Looking through crystals that contain lithium for a given effective hole mass

Among 14 crystals that contain lithium, I searched for one with an effective hole mass of 2.34 mₑ, to within 0.07 mₑ, calculating candidates one by one with LDA in VASP.

The band gap of each candidate is known from earlier calculations:

```
candidate              structure  band gap (eV)
LiAsSe2                       Cm          0.327
LiNbO2                  P6_3/mmc          1.669
Na5Li3Te4                  P-43m          2.390
LiAsI4                      C2/m          1.306
LiHfTiBiO6                    R3          2.579
NaLiZn3Te4                 F-43m          1.168
Li2GeS3                       Cc          2.454
SrLi2TaNbO7                 I4mm          1.420
Li2NbBiO6                    R-3          1.606
Li2ZrN2                    P-3m1          1.689
LiCdCl3         cubic perovskite          1.679
Na2Li2Ta3NbO12                R3          3.271
Li2O                       Pn-3m          2.838
Li3Sb                      Fm-3m          0.764
```

The choice is guided by earlier results for crystals that contain lithium, where a larger band gap has mostly come with a larger effective hole mass. The first run, on Li2ZrN2, gives 0.50 mₑ. To bring the value up I go to a larger band gap: Na2Li2Ta3NbO12 at 3.271 eV gives 2.39 mₑ. Na2Li2Ta3NbO12 meets the target with 2.39 mₑ, after two runs.